The aim is to find the biaxial strain in the (0001) plane at which SiO2 (P6_422) has a minimum direct gap of 5.769 eV, to within 0.006 eV. The runs use PBEsol in Quantum ESPRESSO. Only a fixed set of settings can be run here: -2.4, -1.6, -0.8 and 0 %.

At 0 %, the result is 5.804 eV. Too high on the first run, at the edge of the range. Only one direction is left to search. With -0.8 %, the result is 5.772 eV. That matches 5.769 eV within the tolerance, so no more runs are needed.